This entry searches 15 elemental crystals for one with a density of states near the Fermi level of 0.74 states/eV per atom, allowing 0.03 states/eV per atom. I calculate candidates in turn with PBE+D3(BJ), using VASP.

Earlier calculations already give the mean nearest-neighbour distance for every candidate. These values are collected in the following table.

| candidate | structure | mean nearest-neighbour distance (Å) |
|---|---|---|
| Te | C2/m | 3.1292 |
| K | bcc | 4.4712 |
| Ge | diamond | 2.4776 |
| Sn | diamond | 2.8462 |
| Bi | hcp | 3.4350 |
| Ag | bcc | 2.8045 |
| Cs | fcc | 5.3892 |
| As | Pm-3m | 2.6924 |
| Tl | bcc | 3.3702 |
| Bi | bcc | 3.3912 |
| Sn | bcc | 3.2418 |
| Te | Pm-3m | 3.1544 |
| Tl | hcp | 3.4149 |
| Ag | fcc | 2.8780 |
| Sn | hcp | 3.3141 |

The choice is guided by earlier results for elemental crystals. In these, crystals with a larger mean nearest-neighbour distance mostly also have a higher density of states near the Fermi level.

I start with Ag (fcc), which gives 0.26 states/eV per atom. Too low, so I pick K, whose mean nearest-neighbour distance is larger at 4.4712 Å. Its result is 0.73 states/eV per atom. That matches the target of 0.74 states/eV per atom, and the search stops after two runs.